# Tuning the strain normal to the plane of Ti4Ni3PtSi4 (Pm) through the biaxial strain in the (001) plane

My goal was a strain normal to the plane of 3.86 % for Ti4Ni3PtSi4 (Pm), within 0.40 %, by adjusting the biaxial strain in the (001) plane. I did the calculations in the chgnet package at the CHGNet 0.3.0 level. Runs are possible only at -2.4, -1.2, +1.2 and +2.4 %.

My first run, at -1.2 %, gave 1.76 %.

The value so far was too low. Since a crystal that is stretched in a plane usually gets thinner across it, I knew which side to go to, and the next run at -2.4 % gave 3.60 %. With 3.60 % at -2.4 %, the target of 3.86 % is met. Altogether that was two runs.